We're looking among 11 crystals that contain germanium for one with a maximum zone-centre phonon frequency without LO shift of 790.81 cm⁻¹, give or take 20.00 cm⁻¹. Each candidate is calculated with PBE in GPAW, one after the other.

We can start from what earlier calculations tell us, namely the bulk modulus of each candidate:

| candidate | structure | bulk modulus (GPa) |
|---|---|---|
| ZrGeO4 | Pmn2_1 | 202.89 |
| Ge3C | P6_3mc | 82.86 |
| NaGe2 | CdI2 type | 30.67 |
| TiTaGe2 | Amm2 | 144.45 |
| CeCuAgGe2 | I-4m2 | 87.75 |
| Si2GeSn3 | P3m1 | 52.31 |
| Si3Ge2Sn | Imm2 | 67.56 |
| GeO2 | rutile | 214.22 |
| Ge3Pb | Cmcm | 44.51 |
| BaMoGeO6 | P312 | 91.31 |
| Zr3GeO8 | Cmmm | 198.34 |

For crystals that contain germanium, the bulk modulus and the maximum zone-centre phonon frequency without LO shift have mostly risen together in earlier results: a higher bulk modulus, a higher maximum zone-centre phonon frequency without LO shift. That tells us where to look next. Let's begin with Zr3GeO8. Its maximum zone-centre phonon frequency without LO shift is 758.04 cm⁻¹. Since that's too low, we look for a higher bulk modulus. For ZrGeO4 the bulk modulus is 202.89 GPa, and the result is 768.38 cm⁻¹. The result is below the target, so we pick a crystal with a higher bulk modulus, namely GeO2 at 214.22 GPa, and get 803.37 cm⁻¹. That meets the target of 790.81 cm⁻¹ within the tolerance, so this crystal is the answer. The search took three runs.